## The ionisation energy of films with (11-20) faces and the selection of a candidate

Calculations with PBE in CP2K 2026.2 were made one candidate at a time to find which of 10 films with (11-20) faces had an ionisation energy of 6.88 eV, with a tolerance of 0.10 eV. The calculations started from structures that had already been relaxed with PBEsol.

Previous calculations supplied the band gap of all candidates, which are set out in the following table.

\begin{tabular}{lrrr}
\hline
candidate & crystal structure & film & band gap (eV) \\
\hline
SiSn(11-20) & P3m1 & 8.5 Å, H-capped & 1.353 \\
SiGe2Sn(11-20) & P3m1 & 8.2 Å, H-capped & 1.282 \\
CsRbTiF6(11-20) & P3m1 & 12.1 Å & 4.516 \\
GaAlSb2(11-20) & P3m1 & 8.7 Å & 0.972 \\
Ge(11-20) & R-3 & 11.1 Å, H-capped & 0.314 \\
Li2NbBiO6(11-20) & R-3 & 5.2 Å & 1.361 \\
SiGe5C2(11-20) & P3m1 & 7.2 Å & 0.331 \\
Al2AsP(11-20) & R3m & 15.8 Å & 1.088 \\
Li2TaNbO6(11-20) & R-3 & 10.3 Å & 3.157 \\
SrZnCdAs2(11-20) & P3m1 & 8.6 Å & 0.614 \\
\hline
\end{tabular}

In choosing among the candidates, use was made of earlier results for films with (11-20) faces: those with a larger band gap had mostly shown a higher ionisation energy. Starting with Ge(11-20), the calculation gave 4.32 eV. Since the result was too low, the search moved to Li2TaNbO6(11-20), a crystal with a larger band gap of 3.157 eV. Its value was 7.14 eV. Too high a value led to Li2NbBiO6(11-20), whose band gap of 1.361 eV was smaller. The calculation gave 6.89 eV. With this, the crystal in question had been found, and the search concluded.